This part of the report searches for the biaxial strain in the (100) plane that gives NiPtIr2Si4 (Pm) a density of 11.415 g/cm³, within 0.020 g/cm³, based on calculations with r2SCAN in VASP. Only the settings -3, -2, -1 and 0 % were available for the runs.

Starting at −1 %, the calculation returns 11.284 g/cm³.

Physics gives a clear hint here: stretching a crystal usually lowers its density. With the value too low, the next setting to try was −3 %, and it produced 11.559 g/cm³.

A straight line through the last two runs reaches the target at about −2.0 %, so the next run was made at the nearest available setting, −2 %, which gives 11.426 g/cm³.

This is close enough to the target of 11.415 g/cm³, so the search ended after three runs.

All the runs discussed so far are summarised below in the sequence in which they were performed.

```
strain (%)  density (g/cm³)
−1                   11.284
−3                   11.559
−2                   11.426
```